**Picking a crystal by its density of states near the Fermi level from crystals that contain vanadium**

I look among 10 crystals that contain vanadium for one with a density of states near the Fermi level of 0.493 states/eV per atom, within 0.030 states/eV per atom. Each candidate is calculated separately with HISS+SOC in the unnamed plane-wave code. Here is the volume per atom of each candidate, as known from previous calculations.

\begin{tabular}{lr}
\hline
candidate & volume per atom (Å³) \\
\hline
V6CN2 (P-31m) & 10.12 \\
V3Mo (P4/mmm) & 13.53 \\
TiV2C (Cmcm) & 11.15 \\
ZrV2C (Cmcm) & 12.62 \\
VMo7 (P4/mmm) & 15.03 \\
V3W (P4/mmm) & 13.73 \\
NbV3 (P4/mmm) & 14.22 \\
NbV2C (Cmcm) & 11.55 \\
NbVN2 (P3m1) & 11.46 \\
V3MoN4 (P-6m2) & 8.57 \\
\hline
\end{tabular}

I choose the candidates using a trend from earlier results: among crystals that contain vanadium, the density of states near the Fermi level is mostly higher where the volume per atom is larger.

The first candidate is NbVN2, and its density of states near the Fermi level comes out as 0.157 states/eV per atom.

I need a higher value, so I go to a crystal with a larger volume per atom. For V3Mo, with 13.53 Å³, I get 0.875 states/eV per atom.

By a straight line through the two latest results, the target should lie at a volume per atom near 12.43 Å³. The remaining crystal closest to this is ZrV2C (12.62 Å³). Its result is 0.474 states/eV per atom.

With this result I have found the crystal I was looking for.